Determination of the share of Te replaced by Se at which CdSn2Pb3Te6 (Cmmm) attains a specified lattice parameter c

The share of Te replaced by Se at which the lattice parameter c of CdSn2Pb3Te6 (Cmmm) reaches 6.008 Å, within 0.002 Å, is sought. It is determined by calculations with PBEsol in VASP. Runs are limited to the following settings: 0, 33.3, 50, 83.3 and 100 %.

Starting at 0 %, the calculation yields 6.336 Å. The first run was made at an extreme of the available settings, and the value obtained was too high. Only the settings on one side therefore remain, and 33.3 % is taken next. It gives 6.233 Å. The change was in the right direction but too small. A run further on, at 50 %, gives 6.156 Å. From a straight line through the two latest points, the target is expected at about 82 %. A run at 83.3 %, the nearest possible setting, gives 6.013 Å. The result moved toward the target without reaching it. Continuing to 100 % gives 6.002 Å. No available setting gives a result within the tolerance. The target of 6.008 Å lies between the results for 83.3 % and 100 %, which are neighbouring settings, but neither result is close enough. The closest is obtained at 83.3 %, with 6.013 Å. A straight line between the two results reaches the target at about 91 %.